The task is to find the strain along [100] under uniaxial stress at which AgMo3 (P2/m) has a volume per atom of 15.22 Å³. A deviation of 0.01 Å³ is allowed. Each run is a calculation with LDA, done in GPAW 26.7.0. A calculation is possible at -1.5, 0, +1.5 and +3 %, but at no other setting.

At +1.5 %, the first calculation gives 15.30 Å³. We have a value that is too high. It is known that stretching a crystal usually gives it more volume. This points to -1.5 % as the next setting. That run gives 15.22 Å³. That is within the tolerance, and no further run is needed.